This part of the report searches for the biaxial strain in the (0001) plane that gives AlGa2N3 (P3m1) a maximum zone-centre phonon frequency without LO shift of 725 cm⁻¹, within 1 cm⁻¹, based on calculations with PBEsol in VASP. Only the settings 0, +1, +2 and +3 % were available for the runs.

The first run, at 0 %, gives 746 cm⁻¹. Run one used an end setting and came out too high. That leaves settings on one side only. Next is +2 %, which gives 731 cm⁻¹. Drawing a straight line through the last two results, the target would be reached at about +2.8 %. The closest setting available is +3 %, and it gives 725 cm⁻¹. Since this result lies within the tolerance, the search was complete after three runs.